**Biaxial strain in the (0001) plane required for a target in-plane stress in Zn6Cd2SeS7 (P3m1)**

Which biaxial strain in the (0001) plane brings the in-plane stress of Zn6Cd2SeS7 (P3m1) to 2.0 GPa, within 0.2 GPa? PET-OMAD-S calculations in UPET 0.3.1 are made at several settings to find out. Runs are available only at -1.6, -0.8, +0.8 and +1.6 %.

The run at -1.6 % comes first and gives -2.1 GPa. So far the value was too low. The next setting, +0.8 %, lies on the side indicated by the fact that more stretching needs more tensile stress. Its result was 1.0 GPa. By a straight line through the two latest values, the target lies at about +1.57 %. At +1.6 %, the nearest setting, the result is 2.0 GPa. This is within the tolerance. The search ends after three runs.